Finding the strain along [100] under uniaxial stress at which B2SbAs (Cm) reaches a target band gap

Target: a band gap of 0.521 eV for B2SbAs (Cm), with a tolerance of 0.008 eV. We vary the strain along [100] under uniaxial stress and calculate each case with PBEsol in GPAW 26.7.0. Only 0, +1, +2 and +3 % are possible settings for a run here.

Starting from 0 %, we obtain 0.568 eV.

The first run used an end of the available range and gave a value above the target. Only settings on one side remain, so +2 % is run next. It gives 0.474 eV.

A straight line through the last two runs reaches the target at about +1.0 %. The nearest available setting is +1 %, and it gives 0.526 eV.

The result matches 0.521 eV within the tolerance, which ends the search after three runs.